The aim is to find, among 16 films with (11-20) faces, one whose ionisation energy equals 6.729 eV within 0.100 eV. Candidates are calculated one at a time with HISS, using the unnamed plane-wave code. All structures used here were relaxed beforehand with HSE06. For each candidate, the band gap from earlier calculations is given below.

```
candidate          crystal structure    film  band gap (eV)
Al2Ga3SbP4(11-20)                R3m   7.9 Å          1.736
ZrZnN2(11-20)                   P3m1   4.9 Å          3.198
ZnSe(11-20)                      R3m  10.0 Å          3.308
SrMg2As2(11-20)                P-3m1  17.6 Å          2.256
ZnAlPS(11-20)                    R3m  17.2 Å          3.002
RbGaSbH(11-20)                  P3m1   8.7 Å          2.162
MgZn2P2(11-20)                 P-3m1   3.9 Å          2.469
CuScO2(11-20)                   R-3m   4.8 Å          3.828
CoAs2O6(11-20)                 P-31m   4.8 Å          4.571
ZnTe(11-20)                   P6_422   9.2 Å          1.533
In2O3(11-20)                    R-3c   5.5 Å          3.017
Y2ZnNiO6(11-20)                  R-3  10.9 Å          2.625
Pb5Te3Se2(11-20)                R-3m   8.9 Å          1.609
In4AsP3(11-20)                  P3m1  10.5 Å          2.133
La2MgMnO6(11-20)                 R-3  11.0 Å          3.844
La2MgHfO6(11-20)                 R-3   8.6 Å          5.643
```

For films with (11-20) faces, earlier results indicate that the ionisation energy is mostly higher where the band gap is larger. This trend guides the search. As the first candidate, La2MgMnO6(11-20) has an ionisation energy of 7.605 eV. This is above the target, so a crystal with a smaller band gap is next: In2O3(11-20), with 3.017 eV. It gives 8.016 eV. The result for In2O3(11-20) moved away from the target, against the rule of thumb, so the band gap is not the only factor. The search continues. Being above the target, the result calls for a smaller band gap. The next candidate, In4AsP3(11-20) at 2.133 eV, gives 5.848 eV. The linear estimate from the last two results places the target near a band gap of 2.492 eV. The closest remaining candidate is MgZn2P2(11-20), at 2.469 eV, which yields 5.634 eV. The result for MgZn2P2(11-20) does not follow the expected trend and moves away from the target. The band gap is therefore not the sole influence, and further candidates are calculated. Being below the target, the result calls for a larger band gap. The next candidate, ZnAlPS(11-20) at 3.002 eV, gives 6.634 eV. The search is thus complete after five runs, with this crystal as the result.